### Which value of the biaxial strain in the (001) plane gives LaScTa2O8 (Cm) the required volume per atom

In this exercise we ask at which biaxial strain in the (001) plane the volume per atom of LaScTa2O8 (Cm) reaches 13.72 Å³, within 0.03 Å³. We answer it with MACE-MPA-0 calculations in MACE 0.3.16. Keep in mind that results can be obtained for -1, 0, +1 and +2 % only, so those are the settings we can check.

At 0 %, the first calculation gives 13.89 Å³. With the result too high, we use a piece of physics: stretching a crystal usually gives it more volume. That puts the next setting at -1 %, and the calculation gives 13.70 Å³.

That is close enough to the target of 13.72 Å³, and we can stop. If we interpolate between the runs, the value 13.72 Å³ itself lies at about -0.89 %.